Determination of the strain along [001] under uniaxial stress required for a given Fermi velocity of EuMg (CsCl type)

The question is at which strain along [001] under uniaxial stress the Fermi velocity of EuMg (CsCl type) reaches 2.59 ×10⁵ m/s, within 0.01 ×10⁵ m/s. It is answered by calculations with r2SCAN in VASP. Structural relaxation preceded the calculations and was carried out with PBE. At settings other than -3, -2, -1 and 0 %, no runs could be done.

The first run, at -2 %, gives 2.57 ×10⁵ m/s. Being too low, the result calls for a change of setting whose direction is not yet known. The run at -3 % gives 2.53 ×10⁵ m/s. Since the result departed from the target, the direction is reversed and the next run is at -1 %. It yields 2.62 ×10⁵ m/s. The target of 2.59 ×10⁵ m/s falls between the results for -2 % and -1 %, two adjacent settings, and outside the tolerance of both. The result for -2 %, 2.57 ×10⁵ m/s, is the closer. Connecting the two results by a straight line gives about -1.6 % as the point where the target is reached.